### Films with (010) faces: search by work function

Target: a work function of 4.823 eV ± 0.020 eV, among 10 films with (010) faces. Each work function is calculated individually with r2SCAN in GPAW 26.7.0. The table lists the mean nearest-neighbour distance of each candidate, taken from earlier calculations.

| candidate | crystal structure | film | mean nearest-neighbour distance (Å) |
|---|---|---|---|
| NbW(010) | Cmmm | 6.8 Å | 2.747 |
| Mo2Si3Ge(010) | Amm2 | 6.8 Å | 2.556 |
| PdGe(010) | Pnma | 3.5 Å | 2.516 |
| PdRuGe2(010) | Pmn2_1 | 17.4 Å | 2.480 |
| MoSiGe(010) | Fdd2 | 4.4 Å | 2.507 |
| W2Si3Ge(010) | Amm2 | 6.9 Å | 2.520 |
| RuAs4(010) | P2_1/c | 7.6 Å | 2.422 |
| TiMo(010) | Cmmm | 6.9 Å | 2.666 |
| TiGe2(010) | Fddd | 4.3 Å | 2.613 |
| Si2GeC5(010) | Cm | 4.5 Å | 1.645 |

The choice of candidate follows a trend seen in earlier results for films with (010) faces: a larger mean nearest-neighbour distance mostly comes with a smaller work function.

1. The search begins with Si2GeC5(010), whose work function is 5.257 eV.
2. The result is above the target. We move to a larger mean nearest-neighbour distance and try RuAs4(010) (2.422 Å), which gives 4.833 eV.

This crystal meets the target of 4.823 eV within tolerance, so the search stops.